The target was a band gap of 1.114 eV, within 0.005 eV, for Ga2InN3 (P3m1), to be reached by choosing the biaxial strain in the (0001) plane. The calculations were done with GLLB-SC in GPAW. All crystal structures came from an earlier relaxation with PBEsol. No runs were possible at settings other than 0, +1, +2 and +3 %.

The search began at 0 %, which gave 1.012 eV.

Because the first run had already used an extreme setting and its value was too low, the search could only move in one direction. The next run used +1 %, which gave 1.067 eV.

From the last two runs, a linear estimate placed the target near +1.9 %. The closest setting that could be used was +2 %, where the value was 1.102 eV.

This moved toward the target without reaching it, so the search continued in the same direction to +3 %, which gave 1.115 eV.

That value was close enough to 1.114 eV, and the search stopped there, having taken four runs.